The question is at which pressure the change in volume per atom of NiSi2 (fluorite) reaches -6.7 %, within 0.3 %. We answer it with PBE calculations in GPAW 26.7.0. Only 4, 8, 12 and 16 GPa are possible settings for a run here.

The first run, at 4 GPa, gives -2.6 %.

The first run used an end of the available range and gave a value above the target. Only settings on one side remain, so 8 GPa is run next. It gives -4.8 %.

Fit a straight line to the last two results and the target lands at roughly 11.5 GPa. At 12 GPa, the nearest setting, we get -6.8 %.

That is inside the tolerance. No further runs are needed.